Runs with PBEsol in VASP 6.6.1 determine at which strain along [010] under uniaxial stress the band gap of Cd6TeSe2S3 (Cm) comes to 0.430 eV, within 0.006 eV. No settings other than -0.8, 0, +0.8 and +1.6 % are available for runs.

The search starts at 0 %, with a result of 0.351 eV. Too low. With one run the direction is unknown, so a second run is made at +0.8 %: 0.393 eV. Taking the last two runs as a straight line, the target falls at about +1.50 %. The closest setting available, +1.6 %, yields 0.433 eV. This meets the target within the tolerance. The search ends after three runs.